The task is to find the share of Al replaced by B at which InAlN2 (P3m1) has a band gap of 0.796 eV. A deviation of 0.008 eV is allowed. Each run is a calculation with TPSS, done in VASP. Only the following settings can be computed: 0, 33.3, 66.7 and 100 %.

We start at 100 %. The result is 0.629 eV. The first run used a setting at one end of the range, and its value is too low. Only settings on one side remain. The next run uses 66.7 %. It gives 0.646 eV. Right direction, not far enough. Next is 0 %, which gives 0.793 eV. This value is close enough to the target of 0.796 eV. The search stops here.

The next table sums up every run described above. The order is the order of the runs.

```
share replaced (%)  band gap (eV)
100                         0.629
66.7                        0.646
0                           0.793
```